A change in volume per atom of 1.6 %, within 0.1 %, is sought among 9 silver-doped crystals. For this purpose, the candidates are calculated individually with SevenNet at the SevenNet-0 level.

Earlier calculations provide the distance to the site's neighbours of every candidate, as summarised in the table below.

| candidate | crystal structure | defect | mean distance to neighbours (Å) |
|---|---|---|---|
| CuS | P4_2/mmc | Ag-doped, cell of 32 atoms | 2.49 |
| Pt5Rh3 | I4/mmm | Ag-doped, cell of 32 atoms | 2.79 |
| SnSiO4 | Cmmm | Ag-doped, cell of 24 atoms | 2.14 |
| LiGaSe2 | I-42d | Ag-doped, cell of 32 atoms | 2.65 |
| La2Al7Cu | P4mm | Ag-doped, cell of 40 atoms | 2.59 |
| Zn6TeSeS4 | R3 | Ag-doped, cell of 24 atoms | 2.59 |
| CaHg | CsCl type | Ag-doped, cell of 32 atoms | 3.27 |
| PdPb2 | I4/mcm | Ag-doped, cell of 24 atoms | 3.06 |
| MnPt3 | Cu3Au type | Ag-doped, cell of 32 atoms | 2.83 |

Earlier results for silver-doped crystals show that those with a larger distance to the site's neighbours mostly have a smaller change in volume per atom. This was used to guide the choice of candidates.

For Ag-doped CaHg, the first candidate, the change in volume per atom is calculated to be -0.5 %.

This result is too low, so a crystal with a smaller distance to the site's neighbours is taken next: Ag-doped MnPt3, with a distance to the site's neighbours of 2.83 Å. It gives 0.7 %.

A straight line through the last two results places the target at a distance to the site's neighbours of about 2.50 Å. Of the remaining candidates, Ag-doped CuS (2.49 Å) comes closest and gives 1.6 %.

This crystal is thus the one sought, and no further candidates were calculated. In total, three runs were made.